**Searching crystals of space group C2 for a target band gap**

The task: find one of 14 crystals of space group C2 whose band gap is 1.1 eV, within 0.2 eV. We calculate candidates one by one with PBE in GPAW 26.7.0. Here is the formation energy of each candidate, as known from earlier calculations.

| candidate | formation energy (eV/atom) |
|---|---|
| Al3As2PO12 | -2.1255 |
| TiSi3O8 | -2.7572 |
| MgScZr6Si8 | -0.7929 |
| Na6TeSCl2 | -1.2413 |
| Ge3Pb2C5 | 0.8341 |
| ZrHfSi2Ge2 | -0.5064 |
| Ag2P2Te5S | 0.0435 |
| HfSi2O6 | -2.8665 |
| Si2SnSe6 | -0.3005 |
| ZrHf2CN2 | -1.5182 |
| Si3Sn | 0.2484 |
| AlIn4Sb2As3 | -0.2209 |
| CdSi2PbO7 | -1.8795 |
| ZnCdP2O7 | -1.8628 |

We draw on earlier results for crystals of space group C2. In these, a higher formation energy mostly means a smaller band gap. That steers the choice.

HfSi2O6 goes first. It gives 5.1 eV. This is too high. So we pick a crystal with a higher formation energy: ZrHfSi2Ge2, with -0.5064 eV/atom. It gives 0.0 eV. A straight line through the last two results puts the target at a formation energy of about -1.0154 eV/atom. MgScZr6Si8 comes nearest among those left, with -0.7929 eV/atom. It gives 0.0 eV. The value falls short. We choose ZrHf2CN2, whose formation energy of -1.5182 eV/atom is lower. The calculation yields 0.0 eV. Too low. CdSi2PbO7 has a lower formation energy, -1.8795 eV/atom. Its result is 1.1 eV. CdSi2PbO7 gives 1.1 eV, which meets the target of 1.1 eV. We stop after five runs.